# Screening crystals that contain copper by maximum zone-centre phonon frequency without LO shift

Which of 12 crystals that contain copper has a maximum zone-centre phonon frequency without LO shift of 571.2 cm⁻¹, within 20.0 cm⁻¹? We calculate the maximum zone-centre phonon frequency without LO shift one candidate at a time with r2SCAN in the unnamed code.

The candidates and their mean nearest-neighbour distances, known from earlier calculations, appear in the table.

```
candidate	structure	mean nearest-neighbour distance (Å)
In2CuAgTe4	I-4	2.6740
HfZnCu2Se4	I-42m	2.4425
Rb2CuAuO2	C2/m	2.1922
ZnCu2PbSe4	I-42m	2.4563
Cu6PtAs	Fm-3m	2.6154
Al2NiCu	P4/mmm	2.4980
MnCu2SiS4	Pmn2_1	2.2107
TaCuW2	P4mm	2.6949
AlCuSeS	I2_12_12_1	2.3123
YCuO2	P6_3/mmc	1.9267
AlCuSeS	R3m	2.2659
CaCu2SnSe3S	Cm	2.4310
```

The search relies on earlier results for crystals that contain copper, in which a larger mean nearest-neighbour distance mostly comes with a lower maximum zone-centre phonon frequency without LO shift.

1. Our first calculation, for In2CuAgTe4, yields a maximum zone-centre phonon frequency without LO shift of 170.1 cm⁻¹.
2. The result is too low, so we move to a crystal with a smaller mean nearest-neighbour distance: Rb2CuAuO2, with 2.1922 Å. It gives 609.2 cm⁻¹.
3. A linear estimate from the last two results suggests a mean nearest-neighbour distance of roughly 2.2339 Å. The closest remaining candidate is MnCu2SiS4, with 2.2107 Å, whose calculation yielded 512.6 cm⁻¹.

With three runs complete, we find no crystal that meets the goal of 571.2 cm⁻¹. The data and the guiding rule call for a mean nearest-neighbour distance from 2.1922 Å to 2.2107 Å, and no untried candidate lies in that window. The closest we get is 609.2 cm⁻¹, for Rb2CuAuO2.